**Tuning the maximum zone-centre phonon frequency without LO shift of NbN (WC type) by strain along [11-20] under uniaxial stress**

Target: a maximum zone-centre phonon frequency without LO shift of 556.5 cm⁻¹ (within 0.5 cm⁻¹) for NbN (WC type). The strain along [11-20] under uniaxial stress is varied and each setting is calculated with PBEsol in the unnamed plane-wave code. The answer is limited to the computed settings, which are -3, -2, -1 and 0 %.

The first run, at 0 %, gives 546.7 cm⁻¹. Because the first run, at the end of the range, gave too low a value, all remaining candidates lie on one side. The next is -1 %, with a result of 550.2 cm⁻¹. Drawing a straight line through the last two runs puts the target near -2.8 %. The closest available setting is -3 %, which gives 556.5 cm⁻¹. This value is close enough to 556.5 cm⁻¹, so no further runs are needed. Total: three runs.

All runs described above are listed below in the order in which they were made.

\begin{tabular}{lr}
\hline
strain (\%) & max. phonon at Γ, no LO shift (cm⁻¹) \\
\hline
0 & 546.7 \\
-1 & 550.2 \\
-3 & 556.5 \\
\hline
\end{tabular}